For GeSn4C3 (P3m1), the biaxial strain in the (11-20) plane giving a mean nearest-neighbour distance of 2.2466 Å within 0.0020 Å is located by calculations with PET-MAD-S 1.6 in UPET 0.3.1. Calculations are available only at the following settings: -1.5, -0.75, 0, +0.75 and +1.5 %.

The search starts at -0.75 %, with a result of 2.2299 Å. It is known that stretching a crystal usually moves its atoms apart. As the value was too low, the search moved to 0 %, and the result was 2.2394 Å. From a straight line through the two latest runs, the target lies at about +0.57 %. The nearest setting available is +0.75 %. It gives 2.2477 Å. This is within the tolerance, and the search was stopped after three runs.